This section seeks the strain along [110] under uniaxial stress that brings the transverse strain of Li3PS4 (I-42m) to 0.6 %, within 0.1 %. The calculations are done with PET-OMat-S in UPET. Within this work, runs are possible at -2, -1, +1 and +2 % and at no other settings.

First, +1 % is tried, giving -0.4 %. It is known that a crystal that is stretched in one direction usually shrinks across it. With the present value too low, the next run therefore uses -1 %, which yields 0.3 %. According to a linear estimate from the last two runs, the target lies near -1.9 %. The closest available setting, -2 %, gives 0.7 %. The tolerance is satisfied at this point, which concludes the search.